At which biaxial strain in the (001) plane does the volume per atom of NiPtSi2 (Pmc2_1) come to 13.553 Å³, within a tolerance of 0.020 Å³? This is established through calculations with PBE using the unnamed plane-wave code. For this purpose, computations are limited to the values -2.25, -1.5, -0.75 and 0 %.

A first calculation is carried out at -2.25 % and returns 13.445 Å³. The result so far is too low. The relation that stretching a crystal usually gives it more volume determines the side on which the search continues, and the calculation at -0.75 % yields 13.648 Å³.

A straight line fitted to the last two values meets the target at approximately -1.45 %. The run at -1.5 %, the setting closest to this estimate, returns 13.541 Å³. This value lies within the tolerance, and the search concludes.